The task is to find the biaxial strain in the (001) plane at which La2YAl3O9 (Cmmm) has a density of 5.970 g/cm³. A deviation of 0.010 g/cm³ is allowed. Each run is a calculation with SevenNet-0, done in SevenNet. The runs can be done at 0, +1.2, +2.4 and +3.6 %. No other settings are possible.

Start with 0 %. The calculation returns 6.059 g/cm³.

We have a value that is too high. It is known that stretching a crystal usually lowers its density. This points to +2.4 % as the next setting. That run gives 5.884 g/cm³.

By a linear estimate, the target is reached at about +1.2 %. We take +1.2 %, the nearest setting. The run gives 5.972 g/cm³.

This is within the tolerance, so the search ends.